This search aims to identify, among 13 crystals of space group Cm, one whose band gap equals 4.63 eV within 0.20 eV. The band gap of each candidate is computed individually with HSEsol in the unnamed plane-wave code. The underlying structures are those obtained from an earlier relaxation with PBE.

The mean atomic mass is already known for each candidate and is listed in the following table.

```
candidate,mean atomic mass (u)
Y2TaNO8,41.73
GaInO3,46.51
Al2In6PN7,54.49
Y2HfNbO7,51.02
ZrWSb2O2,91.76
Y2TaSbO8,50.71
ScAl2Ga2InN6,36.44
ScAlIn2N4,44.70
LuGa3O6,48.01
Y2Al3BN6,29.47
Al2GaInSb4,90.69
AlGaO3,28.94
GaIn2P3,65.38
```

Among crystals of space group Cm, earlier results indicate that a higher mean atomic mass mostly goes with a smaller band gap. The search uses this as a guide.

The first crystal taken up is GaInO3, and its band gap is found to be 2.51 eV.

Because the result lies below the target, the choice falls on a crystal with a lower mean atomic mass, namely AlGaO3 (28.94 u). The calculated value is 4.73 eV.

With this result inside the tolerance, the search identifies this crystal as the one sought.